The aim is to find which of 15 crystals of space group Pmmm has a maximum zone-centre phonon frequency without LO shift of 544.09 cm⁻¹, to within 30.00 cm⁻¹. The maximum zone-centre phonon frequency without LO shift is calculated for one candidate at a time with PBEsol in the unnamed code.

The table below lists the known mean atomic mass of each candidate.

| candidate | mean atomic mass (u) |
|---|---|
| BaSrZrTiO6 | 46 |
| Ti2CdSi | 59 |
| ScVH2 | 24 |
| Hf3NbN4 | 86 |
| Ag3Pt | 130 |
| Co2PtRuSi8 | 53 |
| Co2PdRuSi8 | 46 |
| AgPtW3Mo3 | 143 |
| ZnAgPt2 | 141 |
| Ti4CN3 | 31 |
| MnAlNiAu | 84 |
| Hf3GeO8 | 61 |
| Mn3In2Re3C2 | 98 |
| Co2NiRuSi8 | 42 |
| TiNbCu2 | 67 |

The choice is guided by earlier results for crystals of space group Pmmm, in which a higher mean atomic mass usually accompanies a lower maximum zone-centre phonon frequency without LO shift.

The first candidate is Ag3Pt, whose maximum zone-centre phonon frequency without LO shift comes out at 186.05 cm⁻¹. The result lies below the target. The next choice, Hf3NbN4, has a lower mean atomic mass of 86 u and gives 563.81 cm⁻¹. This meets the target of 544.09 cm⁻¹ to within tolerance, and the search among the crystals ends.